The biaxial strain in the (0001) plane at which the volume per atom of GaAs (wurtzite) reaches 23.6 Å³, within 0.1 Å³, was determined by calculations with PBEsol in GPAW. Only -1.5, -0.75, 0, +0.75 and +1.5 % are available as settings for these runs.

A first run was made at 0 % and gave 23.0 Å³. It is known that stretching a crystal usually gives it more volume. With the current value too low, the search was therefore moved to +0.75 %, where 23.3 Å³ was found. A straight line through the last two results gives about +1.50 % for the target. The nearest available setting is +1.5 %, which gave 23.6 Å³. This agrees with the target of 23.6 Å³ within the tolerance. In total, three runs were made.